The task is to find, among 10 crystals of space group Cm, one with a shear modulus of 10.12 GPa within 0.80 GPa. Each candidate is calculated in turn with PET-OMat-S+D3(BJ) in UPET.

The mean nearest-neighbour distance of each candidate is known from earlier calculations:

| candidate | mean nearest-neighbour distance (Å) |
|---|---|
| Sc5AlGaN7 | 2.16 |
| In3AsP2 | 2.57 |
| BiSbTeSeS | 2.81 |
| Al8Se5S3 | 2.38 |
| Ga3In3Te2Se4 | 2.56 |
| Cd3PbSe4 | 2.68 |
| Sn2Se3S | 2.67 |
| Mo3TeSeS4 | 2.44 |
| Y2VInO7 | 1.93 |
| WMo3Se2S6 | 2.42 |

For crystals of space group Cm, earlier results suggest that a larger mean nearest-neighbour distance mostly comes with a lower shear modulus. The candidates are picked with this in mind.

The first candidate is Ga3In3Te2Se4, with a shear modulus of 15.10 GPa. To bring the value down, Sn2Se3S is taken next, since its mean nearest-neighbour distance is larger (2.67 Å). The result is 19.03 GPa. Contrary to expectation, the value for Sn2Se3S lies further from the target. Clearly more than mean nearest-neighbour distance matters, so the search goes on. Since the value is too high, the search moves to a larger mean nearest-neighbour distance. The choice is Cd3PbSe4 (2.68 Å), which gives 9.69 GPa. Result: Cd3PbSe4 has the sought value, 9.69 GPa, found after three runs.